# Search over biaxial strain in the (001) plane for a target minimum direct gap of LaLuAl2O6 (I-42m)

For LaLuAl2O6 (I-42m), the question was at which biaxial strain in the (001) plane its minimum direct gap would equal 4.46 eV, within 0.01 eV. It was answered with r2SCAN calculations run in the unnamed code. The calculations could be set up only at the following settings: 0, +1, +2 and +3 %.

The first calculation was done at 0 % and gave 4.37 eV. Starting from an extreme setting gave a value that was too low. With every remaining setting on one side, +2 % was tried next, and the result was 4.54 eV. The straight line through the two latest points met the target at about +1.1 %. At +1 %, the nearest available setting, the result was 4.46 eV. That value was close enough to 4.46 eV, and the search stopped there, having taken three runs.